# Notes on strain along [010] under uniaxial stress and the target transverse strain of Rb3NaH4 (Pmmm)

Goal for Rb3NaH4 (Pmmm): find the strain along [010] under uniaxial stress that gives a transverse strain of 0.09 %, to within 0.02 %. Runs are done in the chgnet package at the CHGNet 0.3.0 level. The available settings are -1, -0.5, +0.5 and +1 %, and no others can be run.

Beginning with +0.5 %, the value comes out at -0.08 %. Current value too low. As a crystal that is stretched in one direction usually shrinks across it, -1 % is the setting to try now. It gives 0.20 %.

Drawing a straight line through the two latest results points to roughly -0.41 %. At -0.5 %, the nearest setting, the value is 0.10 %. Result accepted: -0.5 % gives 0.10 %, close enough to 0.09 %, after three runs.